For Mn4N (Pm-3m), we search for the biaxial strain in the (111) plane that brings the density of states at the Fermi level to 1.04 states/eV per atom. A result within 0.01 states/eV per atom counts as a match. The method is PBEsol, and the program is the unnamed code. Only the following settings are possible for the runs: -2.4, -1.2, 0 and +1.2 %.

We begin with a run at -1.2 %. It gives 1.00 states/eV per atom.

The result is too low. One run is not enough to show the direction. So we also run at 0 %, which gives 1.04 states/eV per atom.

This result is within the tolerance. The search took two runs in total.